### Selecting among crystals that contain cobalt by density

This memo describes a search among 16 crystals that contain cobalt for a crystal whose density is 4.282 g/cm³, within 0.300 g/cm³. Each candidate is calculated in turn with MACE-MPA-0 in MACE.

The following table gives the mean atomic mass of every candidate. These values are known beforehand.

```
candidate,mean atomic mass (u)
FeCo2WP2 (Pmn2_1),69.9
CoIr5Si2Ge (Pm),127.6
CoGe (P-3m1),65.8
CoNiRu2 (R-3m),79.9
TiCo3Pt3Mo (P-4m2),113.2
CoF2 (rutile),32.3
Al2Co3Cu3 (Fmmm),52.7
Co2Pt2SiGe3 (Pm),94.3
MnFeCo9Pt (P3m1),69.7
CoNiGe4 (R-3m),68.0
CoCu2Ag2Rh3 (P1),88.8
LaMnCo (Imma),84.3
Fe3Co2Ni7 (P2/m),58.0
AlCoNiCu (P4mm),52.0
MnFe4Co3 (P4/mmm),56.9
Ta2Al3Co (R-3m),83.6
```

In earlier results for crystals that contain cobalt, the mean atomic mass and the density mostly rise together, so that a higher mean atomic mass tends to mean a higher density. The candidates are picked with this in mind.

First, CoCu2Ag2Rh3 is calculated, giving 10.310 g/cm³. This is too high, so the next candidate has a lower mean atomic mass: CoF2, whose mean atomic mass is 32.3 u. It gives 4.311 g/cm³. With this result, the search for a crystal near 4.282 g/cm³ is complete.